To find which of 12 crystals of space group Pm has a formation energy of -0.550 eV/atom within 0.050 eV/atom, calculations with PET-OMAD-S in UPET 0.3.1 were carried out candidate by candidate. Each candidate's mean atomic mass, known beforehand, is shown below.

| candidate | mean atomic mass (u) |
|---|---|
| Sc4GaInN6 | 37 |
| Ga4Te3Se3 | 90 |
| Ga8As7P | 70 |
| Zn2Cd2Te3S | 96 |
| Al3In2B3N8 | 28 |
| Ta2Nb2Si3Ge | 88 |
| ZnGa2SnN4 | 47 |
| Zn6Te3Se2S | 80 |
| YSc4InN6 | 39 |
| In2AsP | 84 |
| Al6AsN5 | 26 |
| Zr3TiNb2N6 | 49 |

In the search, use was made of the tendency, seen in earlier results for crystals of space group Pm, of a higher mean atomic mass to go mostly with a higher formation energy.

The calculation for Ga4Te3Se3, taken first, gave -0.340 eV/atom. This result is too high, so a candidate with a lower mean atomic mass was taken next: Zn6Te3Se2S, with a mean atomic mass of 80 u. It gave -0.534 eV/atom. The search was accordingly concluded, this crystal being the one that was looked for.